## Finding a crystal with a given mean nearest-neighbour distance among crystals of four elements

This search looks through 15 crystals of four elements for a mean nearest-neighbour distance of 2.00 Å, within 0.03 Å. I ran MACE-MPA-0 calculations in MACE for one candidate after another.

I list the candidates with their mean atomic mass, which was available before the search.

| candidate | structure | mean atomic mass (u) |
|---|---|---|
| Ba2SbPO6 | Fm-3m | 52.3 |
| Li2TaNbO6 | C2 | 38.4 |
| ScV2Ni2N5 | Cmmm | 33.4 |
| Ge2PNO | Cc | 41.2 |
| LiGaPdCl6 | P-31c | 44.0 |
| Pb5TeSeS3 | R3m | 133.9 |
| LiHf2AlO6 | Pmm2 | 48.7 |
| Fe3Co6Si2Ge | P-3m1 | 54.2 |
| KLaTiO4 | P4/nmm | 41.4 |
| V2WMo2C5 | R-3m | 53.8 |
| Hf2Ti5NbSi8 | Pmm2 | 57.1 |
| Na2TaNbO6 | Fm-3m | 41.6 |
| Hf3TiCN3 | P4mm | 79.7 |
| Tl2SnAs2S6 | P-3 | 79.1 |
| CaZrCu2Sn2 | R3m | 82.6 |

To choose among the candidates, I rely on earlier results for crystals of four elements, which show that those with a higher mean atomic mass mostly have a larger mean nearest-neighbour distance.

My first calculation was for Ba2SbPO6. It gave 2.07 Å.

Since the value exceeds the target, I took LiHf2AlO6, whose mean atomic mass is lower at 48.7 u. The result was 1.98 Å.

This crystal is the one I was looking for.